Using VASP 6.6.1 with r2SCAN+D3(BJ), we search for the pressure at which ZnGa2SiO6 (P-6m2) has a lattice parameter c of 12.03 Å, to within 0.03 Å. Runs can be done at 0, 2, 4 and 8 GPa, but not at any setting in between or beyond.

We start at 0 GPa and get 12.21 Å. The current result is too high. Given that pressure usually shortens the lattice parameters, the setting 2 GPa is the sensible next step, and it yields 12.04 Å. That meets the target of 12.03 Å. The search is complete after two runs.